## The biaxial strain in the (0001) plane at which InAlSb2 (R3m) reaches a given maximum zone-centre phonon frequency without LO shift

The question here is what biaxial strain in the (0001) plane brings the maximum zone-centre phonon frequency without LO shift of InAlSb2 (R3m) to 313.8 cm⁻¹, within 0.5 cm⁻¹. Runs with r2SCAN in VASP 6.6.1 are used to find it. The settings covered by the runs are -2, -1, 0, +1 and +2 %. No other settings can be checked with this data.

Starting at +1 %, the calculation gives 309.0 cm⁻¹.

This is too low. With one run it is not yet clear which way to go, so a second run is made at −1 %. It gives 313.6 cm⁻¹.

The result is within the tolerance, so the search stops here.